For SiGe3O8 (P2/m), the share of O replaced by N is varied until the lattice parameter b equals 2.850 Å within 0.001 Å. All runs use PET-OMat-S in UPET. Runs can be performed at the following settings only: 0, 3.12, 6.25 and 12.5 %.

The search begins at 6.25 %, which gives 2.857 Å.

Too high. Since one run does not show which way to go, 3.12 % is tried next and gives 2.853 Å.

A straight line through the last two runs reaches the target at about 0.8 %. The nearest available setting, 0 %, gives 2.850 Å.

This is within the tolerance of the target, and the search ends.

A summary of every run is given below, in the order of execution.

| share replaced (%) | b (Å) |
|---|---|
| 6.25 | 2.857 |
| 3.12 | 2.853 |
| 0 | 2.850 |